At which share of Ge replaced by Hf does Ge3SnO8 (P2) have a lattice parameter a of 4.8820 Å? A deviation of up to 0.0200 Å is accepted. The search uses r2SCAN calculations run in GPAW. No runs can be made at settings other than 0, 33.3, 66.7 and 100 %.

At 0 %, the first run gives 4.4262 Å. The first run used a setting at one end of the range. Its result was too low. Only settings on one side now remain. The next run uses 66.7 %. It gives 4.7921 Å. The direction was right. The step was too short. A run at 100 % follows and gives 4.8804 Å. The condition is fulfilled. No further runs are needed.